The aim is to find the pressure at which the volume per atom of V2MnO6 (C2/m) equals 10.27 Å³ to within 0.10 Å³. Calculations were performed with PBE in GPAW. The computed settings are restricted to 0, 4, 8, 12 and 16 GPa.

The search starts at 0 GPa, with a result of 13.66 Å³. The value obtained so far is too high, and pressure lowers the volume per atom. The search therefore moved to 8 GPa, where the result is 10.62 Å³. Moving on in the same direction to 12 GPa gives 10.31 Å³. The deviation from the target of 10.27 Å³ is within the tolerance, and the search ends after three runs.